To identify which of 8 crystals that contain magnesium reaches an elastic constant C44 of 11.03 GPa within 0.30 GPa, the elastic constant C44 is calculated candidate by candidate with PBE+D3(BJ) as implemented in GPAW 26.7.0.

The formation energy of each candidate, known from earlier calculations, is listed in the following table.

```
candidate,structure,formation energy (eV/atom)
Mg2PCl,R3m,-0.87
Mg2PBr,R3m,-0.80
MgSiN2,R3m,-0.90
MgCdPI,P3m1,-0.49
Mg2AsBr,R3m,-0.75
MgSnO2,I4mm,-1.88
MgHgI4,P-4m2,-0.95
Mg2PI,R3m,-0.70
```

In earlier results for crystals that contain magnesium, crystals with a higher formation energy were mostly found to have a lower elastic constant C44, and this was taken into account in choosing the next candidate.

The first crystal examined is MgCdPI, and its elastic constant C44 is 1.18 GPa. The value is too low, and Mg2AsBr, having a lower formation energy of −0.75 eV/atom, is therefore examined. It gives 8.58 GPa. A straight line through the last two results places the target at a formation energy of about −0.84 eV/atom. Of the remaining candidates, Mg2PCl comes nearest (−0.87 eV/atom) and gives 11.17 GPa. With 11.17 GPa, Mg2PCl meets the target, after three runs in total.